To find a crystal among 13 films with (11-20) faces whose surface energy equals 0.99 J/m² within 0.07 J/m², we calculated the surface energy candidate by candidate using MACE-MPA-0 in MACE.

Earlier calculations provide the mean nearest-neighbour distance for each candidate, and these values are collected in the following table.

```
candidate,crystal structure,film,mean nearest-neighbour distance (Å)
In2AsP(11-20),P3m1,8.4 Å,2.574
AlGa2N3(11-20),P3m1,4.7 Å,1.854
Ca2BrN(11-20),R-3m,7.3 Å,2.478
AlNi(11-20),P3m1,5.4 Å,2.358
Ga5As2P3(11-20),R3m,7.8 Å,2.383
In4AuPt(11-20),R-3m,4.6 Å,2.787
HgCdSe2(11-20),P3m1,8.8 Å,2.642
TiV2C2(11-20),R-3m,5.9 Å,1.988
VWCN(11-20),R3m,7.5 Å,1.988
CoAgAs4(11-20),R-3m,4.2 Å,2.410
LaLuCO(11-20),R3m,3.6 Å,2.198
SrTiNi2Sb2(11-20),R3m,6.5 Å,2.530
Ga3AsP2(11-20),P3m1,7.9 Å,2.368
```

Earlier results for films with (11-20) faces show that those with a larger mean nearest-neighbour distance mostly have a lower surface energy, and this trend guided the choice among the candidates.

The search started with AlGa2N3(11-20), whose surface energy comes out as 1.79 J/m².

The value exceeds the target, and we therefore selected TiV2C2(11-20), whose mean nearest-neighbour distance of 1.988 Å is larger. Its calculation gives 2.94 J/m².

Contrary to the rule of thumb, the result for TiV2C2(11-20) moved away from the target, indicating that the mean nearest-neighbour distance is not the sole factor, and the search continued with the remaining candidates. As the value lies above the target, the search continued with HgCdSe2(11-20), which has a larger mean nearest-neighbour distance of 2.642 Å and gives 0.16 J/m².

A straight line through the last two results puts the target at a mean nearest-neighbour distance of about 2.447 Å. Of the candidates left, Ca2BrN(11-20) comes nearest, with 2.478 Å. It gives 0.75 J/m².

Going by a linear estimate through the last two results, the target lies at a mean nearest-neighbour distance near 2.411 Å. Among the remaining crystals, CoAgAs4(11-20) is closest with 2.410 Å, and it gives 0.36 J/m².

The result for CoAgAs4(11-20) did not follow the expected trend and moved away from the target, a reminder that the mean nearest-neighbour distance is not all that matters. The search went on from there. As the value lies below the target, the search continued with LaLuCO(11-20), which has a smaller mean nearest-neighbour distance of 2.198 Å and gives 0.93 J/m².

This candidate is accordingly the crystal in question, which brought the search to an end.